To find the biaxial strain in the (100) plane at which Na4SnO3 (Cc) has a density of 3.48 g/cm³ (within 0.01 g/cm³), I ran a series of PBEsol+D3(BJ) calculations in SIESTA. The available settings are limited to -2.4, -1.6, -0.8 and 0 %, so the answer has to be taken from among these.

At 0 %, the calculation gives 3.37 g/cm³.

At this point the result is too low. It is known that stretching a crystal usually lowers its density, so the search moves to −0.8 %. This gives 3.41 g/cm³.

Drawing a straight line through the two most recent points puts the target near −2.20 %, so the next run is at −2.4 %, the closest setting available, and it yields 3.48 g/cm³.

This meets the target within the tolerance. The search is complete after three runs.